Among 8 crystals of space group R-3m that contain platinum, we look for one whose maximum zone-centre phonon frequency without LO shift is 312.77 cm⁻¹, to within 10.00 cm⁻¹. Each candidate is calculated separately with SevenNet-0, using SevenNet.

For reference, we list the bulk modulus of each candidate. These values come from earlier calculations.

```
candidate   bulk modulus (GPa)
Al4Ni2PtRu               178.4
Ni4PtSi10                153.4
MgPtO2                    91.6
Nb7Pt6                   205.9
Fe2NiPt                  194.2
Al4AgPtRu2               170.9
FeNi2Pt                  235.7
CuPtO2                   152.9
```

The choice is guided by what earlier results show for crystals of space group R-3m that contain platinum. Within this group, a higher bulk modulus mostly comes with a lower maximum zone-centre phonon frequency without LO shift.

For CuPtO2, the first crystal we calculate, the maximum zone-centre phonon frequency without LO shift is 754.13 cm⁻¹. This is too high, so we turn to a crystal with a higher bulk modulus: FeNi2Pt, whose bulk modulus is 235.7 GPa. It gives 311.23 cm⁻¹. This is close enough to the target, so we have found the crystal in question.